## Transverse speed of sound as a selection criterion for crystals that contain tantalum

The 17 crystals that contain tantalum considered here are calculated one at a time with PET-OMAD-S in UPET 0.3.1, until one gives a transverse speed of sound of 1.684 km/s within 0.100 km/s. The known mean atomic masses of the candidates are as follows.

| candidate | mean atomic mass (u) |
|---|---|
| TaNbP2 (Pmm2) | 83.95 |
| Ta2CS (R-3m) | 101.49 |
| Ta3NbC4 (C2/m) | 85.47 |
| Ta5Mo (Cmmm) | 166.78 |
| Ti3TaC4 (Pm-3m) | 46.57 |
| HfTa2C3 (P2_1/m) | 96.07 |
| TaNbNi2 (P4/mmm) | 97.81 |
| HfTaSi4 (F222) | 78.63 |
| Ta2Nb3VC6 (C2/m) | 63.64 |
| TaAgO3 (R-3c) | 67.36 |
| ScTaC2 (R-3m) | 62.48 |
| TaNbTe8 (P422) | 129.47 |
| TaW (CsCl type) | 182.39 |
| TaNbWC3 (P3m1) | 82.29 |
| ZrTaMoSi6 (P2) | 59.63 |
| MgTa2O6 (C2/m) | 53.58 |
| Ta3WMo2 (Amm2) | 153.10 |

Among crystals that contain tantalum, a higher mean atomic mass has mostly gone with a lower transverse speed of sound in earlier results, and the choice is guided by this.

For Ta3NbC4, the first candidate, the transverse speed of sound comes out at 3.428 km/s. The result exceeds the target. The next candidate is therefore Ta3WMo2, whose mean atomic mass is higher at 153.10 u, and it yields 2.064 km/s. From the last two results, a linear estimate suggests a mean atomic mass of about 171.94 u. The remaining candidate nearest to this is Ta5Mo (166.78 u), giving 1.645 km/s. As the value meets the target of 1.684 km/s within the tolerance, the search ends with this crystal.